# Matching a required ionisation energy within films with (001) faces

I want to find which of the 11 films with (001) faces reaches an ionisation energy of 6.211 eV, within 0.080 eV. To answer this I calculate one candidate at a time with PBE in the unnamed plane-wave code. For each candidate, the band gap is known from earlier calculations:

```
candidate	crystal structure	film	band gap (eV)
Zr3HfO8(001)	Immm	6.9 Å	3.747
SiO2(001)	rutile	8.1 Å	2.433
AgReO4(001)	I4_1/a	8.7 Å	2.437
MnMoO4(001)	P2/c	7.5 Å	0.454
HfO2(001)	P2_1/c	13.2 Å	3.809
TiO2(001)	I4_1/amd	9.7 Å	1.480
SrMoO4(001)	I4_1/a	9.1 Å	3.669
MgSiO3(001)	C2/m	22.2 Å	2.698
ScAl2InO6(001)	P2_1/c	10.3 Å	1.782
TaInO4(001)	P2/c	7.8 Å	2.467
AgP2(001)	P2_1/c	14.5 Å	0.275
```

Among films with (001) faces, a larger band gap has mostly gone with a higher ionisation energy in earlier results, so I chose the next candidate on that basis. For AgReO4(001), the first candidate, I get 7.500 eV. The value lies above the target, which points to a smaller band gap. The next candidate is MnMoO4(001), with 0.454 eV, and it yields 5.465 eV. Linear estimate from the last two results: a band gap of about 1.181 eV. Nearest remaining candidate: TiO2(001), with 1.480 eV. Result: 6.235 eV. This is the crystal I was looking for, so the search ends here.